Which of these 8 crystals that contain arsenic has a band gap of 0.582 eV, within 0.040 eV? The band gap is calculated with r2SCAN+D3(BJ) in GPAW, one candidate at a time. All geometries were relaxed with PBEsol first, and the values here were calculated on those.

For each candidate, the mean atomic mass is already available:

```
candidate	structure	mean atomic mass (u)
Al2BiAs	P-4m2	84.5
Al2In2AsP3	Pm	56.4
AlIn2Sb2As	P3m1	95.8
MgZnAsI	P3m1	72.9
In2SbAs	P3m1	106.6
Ga6As5P	P3m1	68.7
Ga3In3SbAs2P3	Cm	76.5
AlGaSbAs	Pmm2	73.3
```

The choice is guided by earlier results for crystals that contain arsenic, where the band gap is mostly smaller when the mean atomic mass is higher.

Starting with Ga6As5P, we get 1.067 eV. The result is above the target, so the next candidate should have a higher mean atomic mass. Al2BiAs, with 84.5 u, comes out at 0.587 eV. That matches the target of 0.582 eV, so the search ends here.